### ZnBeSe2 (R3m): basal-plane lattice thermal conductivity at 300 K as controlled by biaxial strain in the (0001) plane

The aim is to find the biaxial strain in the (0001) plane at which ZnBeSe2 (R3m) has a basal-plane lattice thermal conductivity at 300 K of 23.5 W/(m K) (tolerance 0.1 W/(m K)). Calculations were run with PET-OMAD-S in UPET 0.3.1. The available settings are limited to 0, +0.5, +1 and +1.5 %.

At +1.5 %, the starting point, the result is 22.8 W/(m K).

An undershoot at the very first run, which used the outermost setting, leaves a single direction open. Moving one step in that direction, to +1 %, gives 23.5 W/(m K). The result falls within the tolerance, which completes the search.